Calculations with PBE in GPAW are used to determine the pressure at which the lattice parameter c of LaYAl2O6 (P4/mmm) equals 7.508 Å, within 0.004 Å. Calculations are available only at the following settings: 0, 2.5, 5 and 7.5 GPa.

Starting at 0 GPa, the calculation returns 7.538 Å. It is known that pressure usually shortens the lattice parameters. As the value was too high, the search moved to 2.5 GPa, and the result was 7.506 Å. The result agrees with the target of 7.508 Å within the tolerance, so no further runs were made. By interpolation between the runs, the value 7.508 Å corresponds to about 2.34 GPa.